The shear modulus of Si3Ge (R3m) depends on the share of Ge replaced by Sn. Which share of Ge replaced by Sn gives 51 GPa, within 1 GPa? PBEsol calculations in the unnamed plane-wave code are used to find out. Runs are available only at 0, 33.3, 66.7 and 100 %.

Starting at 0 % gives 59 GPa. The first run sat at an extreme setting and came out too high. That leaves settings on one side only. 66.7 % is next. It gives 51 GPa. This meets the target of 51 GPa. No further runs.